This section describes a search among 10 crystals of four elements for one whose effective electron mass equals 0.206 mₑ, within 0.020 mₑ. Each candidate is calculated individually with WC in Quantum ESPRESSO. The crystal structures used in these calculations had previously been relaxed with PBE. The band gap of each candidate is known from earlier calculations and is listed below.

| candidate | structure | band gap (eV) |
|---|---|---|
| HfSi2SnO8 | I-4m2 | 2.510 |
| AlInCdO4 | R3m | 0.819 |
| MgZn3Cd2O6 | P31m | 0.551 |
| ZrHfGe2O8 | I-4 | 3.776 |
| HfGePb2N4 | Cm | 1.773 |
| ScGa2InO6 | Cm | 1.798 |
| AlGaBN3 | P3m1 | 3.104 |
| Sc2AlInO6 | Cm | 3.032 |
| AlInBN3 | P3m1 | 0.800 |
| HfAl2PbO6 | Imm2 | 3.072 |

Among crystals of four elements, a larger band gap has mostly been found together with a larger effective electron mass in earlier results, and the search is directed accordingly.

1. The search begins with MgZn3Cd2O6. Its effective electron mass is calculated to be 0.120 mₑ.
2. As the result is too low, a candidate with a larger band gap is taken next. For AlInCdO4 (0.819 eV), the calculation gives 0.197 mₑ.

The value agrees with the target of 0.206 mₑ within the tolerance, so this crystal is the one being looked for.